# Locating the biaxial strain in the (001) plane that yields a desired mean nearest-neighbour distance for C (diamond)

This section locates the biaxial strain in the (001) plane at which the calculated mean nearest-neighbour distance of C (diamond) equals 1.5545 Å, within 0.0020 Å. All runs use AIREBO in LAMMPS. The accessible settings are restricted to -1.5, 0, +1.5 and +3 %.

The first run, at 0 %, gives 1.5401 Å. +1.5 % is chosen next because the value is too low and stretching a crystal usually moves its atoms apart. This run gives 1.5537 Å. The result is close enough to the target of 1.5545 Å, so no further runs are needed.